The question addressed by these MACE-MPA-0 calculations in MACE 0.3.16 is at which biaxial strain in the (0001) plane the strain normal to the plane of Co3Sn2S2 (R-3m) equals 0.37 %, within a tolerance of 0.07 %. Only the settings -1, -0.5, +0.5 and +1 % were available for the runs.

The search begins at +1 %, with a result of -0.69 %.

At this point the result is too low. It is known that a crystal that is stretched in a plane usually gets thinner across it. This points the search toward -0.5 %, where the value is 0.37 %. This meets the target of 0.37 % within the tolerance, so the search stops after two runs.